The aim is to find, among 12 crystals of four elements, a crystal whose effective electron mass is 0.166 mₑ within 0.040 mₑ. Each candidate is calculated in turn with r2SCAN in the unnamed code.

The table below gives the band gap of each candidate. All values come from earlier calculations.

| candidate | structure | band gap (eV) |
|---|---|---|
| Be3CdSeS3 | R3m | 1.37 |
| HfPbBi2O6 | Pmm2 | 1.30 |
| BaCaTi2O6 | R3m | 2.77 |
| Al6Sb2AsP3 | P3m1 | 0.60 |
| Cd5TeSe2S2 | I-4m2 | 0.93 |
| MgPb2Te2Se | I4/mmm | 1.02 |
| Hf2SiSnO8 | Imm2 | 3.26 |
| CsAgMoS4 | F-43m | 2.07 |
| HfTiPb2N4 | Pmc2_1 | 2.29 |
| Sr2ScBiO6 | R-3 | 2.71 |
| CaZnBiF | P4/nmm | 0.48 |
| Al2GaSb2As | Imm2 | 0.84 |

Among crystals of four elements, a larger band gap mostly goes with a larger effective electron mass. This is known from earlier results. We use it to choose the next candidate.

The search starts with BaCaTi2O6, which gives 1.086 mₑ. Too high a result calls for a smaller band gap. The candidate Al6Sb2AsP3, at 0.60 eV, gives 0.358 mₑ. This result is too high, so the next candidate should have a smaller band gap. It is CaZnBiF, with a band gap of 0.48 eV, and gives 0.179 mₑ. The result agrees with the target of 0.166 mₑ within the tolerance. This crystal is the one looked for.